Calculations with B3LYP in VASP are used to find the pressure at which the minimum direct gap of Mg2FeH6 (Fm-3m) comes to 4.66 eV, allowing a deviation of 0.01 eV. These calculations start from structures that had been relaxed with PBEsol. Calculations can be performed only at the following settings: 0, 5, 10 and 20 GPa.

The first run, at 10 GPa, gives 4.68 eV.

As the result is too high and its dependence on the setting is not yet known, a second run is carried out at 20 GPa. The value obtained is 4.76 eV.

The last step was in the wrong direction. A run on the opposite side, at 0 GPa, gives 4.58 eV.

With the target between the values found at 0 GPa and 10 GPa, the search continues at 5 GPa, which gives 4.63 eV.

For the neighbouring settings 5 GPa and 10 GPa, the results lie on either side of the target of 4.66 eV. Neither is close enough to it. A linear estimate puts the target at about 8.0 GPa, and the closest of the available settings is 10 GPa, which gives 4.68 eV.